For Al3Ga4As6P (R3m), the band gap depends on the pressure. The aim is to find the setting that gives 1.386 eV within a tolerance of 0.010 eV, and SCAN calculations in VASP 6.6.1 are used for this. It is assumed that runs are possible at 0, 1.5, 3 and 6 GPa and at no other settings.

The search is begun at 0 GPa, where 1.097 eV is found. The first run is made at an extreme setting and yields a value that is too low. The remaining settings all lie on one side of it, so 1.5 GPa is chosen next. The result is 1.202 eV. Drawing a straight line through the two most recent results places the target at about 4.1 GPa. The calculation is carried out at 3 GPa, the setting closest to this, giving 1.284 eV. A straight line through the last two runs reaches the target at about 4.9 GPa. The nearest available setting is 6 GPa, which gives 1.381 eV. The required value, 1.386 eV, is reproduced within the tolerance, and the search is concluded.

All runs described above are listed below in the order in which they were carried out.

```
pressure (GPa),band gap (eV)
0,1.097
1.5,1.202
3,1.284
6,1.381
```